Which biaxial strain in the (100) plane brings the minimum direct gap of BaSrHfTiO6 (Pmmm) to 2.928 eV within 0.004 eV? Runs with r2SCAN in the unnamed plane-wave code answer this. The search is limited to -2, -1, 0, +1 and +2 %. Runs at other settings are not possible.

First run: -2 %, giving 2.941 eV.

After a first run at the end of the range that came out too high, only one direction is left. -1 % gives 2.929 eV.

The result meets the tolerance. We stop here.